An electronic permittivity of 3.81, within 0.10, is the target. The 11 candidates are crystals that contain tantalum, and each is calculated individually with PBEsol in the unnamed plane-wave code. The table below lists the band gap for each candidate. The values come from earlier calculations.

| candidate | structure | band gap (eV) |
|---|---|---|
| LuScTa2O8 | I-4m2 | 4.0 |
| LaTaO4 | Cmc2_1 | 3.4 |
| TaZnCdN3 | C2/m | 1.1 |
| Ba3Ta2O8 | R-3m | 4.5 |
| Ta2MoO8 | Cmm2 | 1.3 |
| TaNbH2O6 | R-3 | 2.1 |
| Sc2TaNbO8 | P2 | 3.7 |
| MgTaNbO6 | P-42_1m | 2.4 |
| Ba3TaNbO8 | R3m | 4.5 |
| Ta2O5 | I4/mmm | 1.6 |
| Mg2TaAlO6 | Fm-3m | 1.7 |

For crystals that contain tantalum, earlier results link band gap and electronic permittivity. Those with a larger band gap mostly have a lower electronic permittivity. This relation guides the choice.

1. Ta2O5 is calculated first. The result is 4.14.
2. Since the result lies above the target, a crystal with a larger band gap is taken next: Mg2TaAlO6, at 1.7 eV, which gives 4.47.
3. Contrary to expectation, Mg2TaAlO6 lies further from the target. This shows that the band gap alone does not decide the outcome. Since the result is too high, TaNbH2O6 is chosen next for its larger band gap of 2.1 eV. It yields 7.29.
4. With TaNbH2O6, the search moved away from the target despite the rule of thumb. The band gap is only part of the picture. Since the result is too high, LuScTa2O8 is chosen next for its larger band gap of 4.0 eV. It yields 4.32.
5. Since the result lies above the target, a crystal with a larger band gap is taken next: Ba3Ta2O8, at 4.5 eV, which gives 3.78.

This crystal is therefore the one that was sought.